Which of the films that contain iodine has the desired band gap?

Among 13 films that contain iodine, I looked for one with a band gap of 3.58 eV (within 0.10 eV), calculating candidates one by one with PBEsol in Quantum ESPRESSO.

From earlier calculations, the mean nearest-neighbour distance is already available for all candidates:

```
candidate,crystal structure,film,mean nearest-neighbour distance (Å)
NaI(110),rock salt,11.3 Å,3.13
BaSrPI(11-20),R3m,9.2 Å,3.03
RbI(001),–,"8 Å, Rb at the surface",3.56
Mg2AsI(11-20),P3m1,6.2 Å,2.63
CsBaI3(100),Pnma,9.1 Å,3.45
Cd2PI(11-20),R3m,4.3 Å,2.54
CaHgI2F2(11-20),R-3m,3.9 Å,2.39
NaIO4(001),I4_1/a,14.7 Å,1.91
Sr2IN(11-20),R-3m,7.9 Å,2.64
Ni3Te4I2(10-10),–,"10 Å, I at the surface",2.55
Rb2ICl(110),P4/mmm,8.8 Å,3.42
Rb2KI3(001),–,"10 Å, Rb at the surface",3.50
Cu2HgI4(101),I-42m,10.8 Å,2.55
```

The choice of the next candidate is guided by earlier results for films that contain iodine, in which a larger mean nearest-neighbour distance mostly coincided with a larger band gap.

The calculation for Mg2AsI(11-20), the first candidate, gives 0.80 eV.

That is too low, so the next candidate should have a larger mean nearest-neighbour distance: RbI(001), at 3.56 Å. It gave 3.81 eV.

A linear estimate from the last two results points to a mean nearest-neighbour distance near 3.49 Å. The closest remaining candidate is Rb2KI3(001), at 3.50 Å, which gives 3.97 eV.

This result for Rb2KI3(001) runs against the expected trend, so the mean nearest-neighbour distance cannot be relied on entirely. Since the result is above the target, I chose a crystal with a smaller mean nearest-neighbour distance, namely Rb2ICl(110) (3.42 Å), which gave 3.60 eV.

With this result, the crystal sought has been found, after four runs.